## Screening crystals of space group R-3m for a target effective electron mass

Target: an effective electron mass of 0.59 mₑ, within 0.02 mₑ, among 13 crystals of space group R-3m. Candidates are computed in turn with r2SCAN in VASP. From earlier calculations, the candidates have the following minimum direct gaps:

| candidate | minimum direct gap (eV) |
|---|---|
| CsPt2S3 | 1.5 |
| YSc2AlN4 | 1.7 |
| SnSiO4 | 3.6 |
| CdCN2 | 2.8 |
| Mg2Sc3AlO8 | 4.8 |
| LaZnPO | 1.5 |
| InTlS2 | 1.6 |
| TlBiS2 | 0.7 |
| CsPt2Te3 | 0.8 |
| B6Bi | 1.3 |
| InAuS2 | 1.5 |
| Mg2TeSe | 1.9 |
| CsPt2Se3 | 1.2 |

The choice is guided by earlier results for crystals of space group R-3m: a larger minimum direct gap has mostly come with a larger effective electron mass. First up is CsPt2Se3, at 0.41 mₑ. The result is too low. Next comes Mg2TeSe, whose minimum direct gap is larger (1.9 eV). It gives 0.26 mₑ. Against the rule of thumb, Mg2TeSe lands further from the target. The minimum direct gap alone does not decide the result, and the search continues. Since the result falls short of the target, the next candidate is chosen with a larger minimum direct gap. This is SnSiO4, with a minimum direct gap of 3.6 eV, and its calculation yields 0.58 mₑ. With this result the search has found its crystal, after three runs.